To identify which of 9 crystals with the half-Heusler structure has a lattice parameter a of 6.76 Å within 0.05 Å, we compute the lattice parameter a of individual candidates sequentially with MACE-MPA-0 in MACE 0.3.16. Known values of mean atomic mass for the candidates are given below.

| candidate | mean atomic mass (u) |
|---|---|
| ZnAlAu | 96.4 |
| PtMoSi | 106.4 |
| VMoSi | 58.3 |
| ZrTeO | 78.3 |
| NiIrSi | 93.0 |
| LaPdSn | 121.3 |
| CoPtSi | 94.0 |
| GdAuSn | 157.6 |
| YPtBi | 164.3 |

Among crystals with the half-Heusler structure, previous calculations indicate that a higher mean atomic mass generally accompanies a larger lattice parameter a, and the selection is made accordingly.

The initial candidate, CoPtSi, returns a lattice parameter a of 5.62 Å.

This result is too low, so a crystal with a higher mean atomic mass is chosen next: YPtBi, with a mean atomic mass of 164.3 u. It gives 6.74 Å.

Accordingly, this is the crystal in question, and the search ends here.